I looked for a crystal among 11 crystals that contain silicon with a band gap of 3.0 eV within 0.2 eV, calculating one candidate at a time with PBE in CP2K. The geometries come from a prior relaxation with PBEsol. The table gives the known mean atomic mass of each candidate.

| candidate | structure | mean atomic mass (u) |
|---|---|---|
| FeSi | P2_13 | 42 |
| SiGeO4 | P2_1/c | 27 |
| TiSi3O8 | C2 | 22 |
| Pt2Si3 | P6_3/mmc | 95 |
| Si2CO6 | C222 | 18 |
| Zr2HfSiO8 | Pm | 43 |
| HfSi3C4 | P3m1 | 39 |
| Co4SiGe3 | R3 | 60 |
| HfPdSi | Pnma | 104 |
| Si3Sn | Fmm2 | 51 |
| CoPd2Si6 | Immm | 49 |

Earlier results for crystals that contain silicon show that those with a higher mean atomic mass mostly have a smaller band gap. I used this to choose the candidates.

The search begins with HfSi3C4, whose band gap is 0.9 eV. The result is below the target, so I took Si2CO6, with a lower mean atomic mass of 18 u. It gives 5.8 eV. The last two results give a linear estimate of about 30 u for the mean atomic mass. Among the remaining candidates, SiGeO4 is nearest at 27 u. It gives 3.0 eV. The result for SiGeO4, 3.0 eV, meets the target of 3.0 eV. That took three runs.